Calculations with PBE in GPAW are used to find a pressure for NaScHf2O6 (I-42m). At that setting, the volume per atom should equal 12.16 Å³ within 0.05 Å³. Runs are possible at 0, 4, 8 and 16 GPa, and at no other setting.

The first setting is 0 GPa. It gives 12.67 Å³. The current value is too high. We recall that pressure lowers the volume per atom. This points to 8 GPa as the next setting, and the calculation gives 12.13 Å³. The target of 12.16 Å³ is thus met. The search required two runs. If we interpolate between the runs, exactly 12.16 Å³ corresponds to about 7.56 GPa.